For GaB3N4 (Imm2), the minimum direct gap is to be brought to 2.06 eV within 0.01 eV by choosing the pressure. Runs use LDA in SIESTA. The structures had been relaxed beforehand with r2SCAN+D3(BJ). The available settings are 0, 2, 4, 6 and 8 GPa, and no others.

Starting at 0 GPa, the value comes out at 2.19 eV. Since the first run sat at the edge of the available settings and its value was too high, the remaining settings all lie on one side. Of these, 4 GPa is tried next and gives 2.06 eV. The result is within the tolerance. The search is complete after two runs.